Which pressure gives In2B3N5 (Fmm2) the minimum direct gap we want?

We want to know at which pressure the minimum direct gap of In2B3N5 (Fmm2) comes to 2.36 eV, allowing 0.01 eV either way. vdW-DF-cx calculations in SIESTA will tell us. The settings you can choose from are 0, 0.5, 1 and 1.5 GPa, and nothing in between can be run.

Our first run is at 0.5 GPa. The result is 2.44 eV.

This value is above the target. With only one point, the direction is not yet clear, so we try 1 GPa next and get 2.40 eV.

A straight line through the last two runs reaches the target at about 1.50 GPa. The nearest available setting is 1.5 GPa, which gives 2.36 eV.

The result is within the tolerance, and the search is finished after three runs.